The aim is to find the pressure at which Si5Ge3 (Cm) has a lattice parameter b of 3.792 Å to within 0.005 Å. Each run is an LDA calculation in GPAW. Runs are restricted to 0, 2, 4, 6 and 8 GPa, with no intermediate settings possible.

A first calculation at 0 GPa returns 3.866 Å. The search moves to 4 GPa, because the value is too high and pressure usually shortens the lattice parameters. The result there is 3.812 Å.

A straight line through the last two runs reaches the target at about 5.5 GPa. The nearest available setting is 6 GPa, which gives 3.789 Å. The tolerance is met, and the search concludes.

Table of all runs in chronological order:

| pressure (GPa) | b (Å) |
|---|---|
| 0 | 3.866 |
| 4 | 3.812 |
| 6 | 3.789 |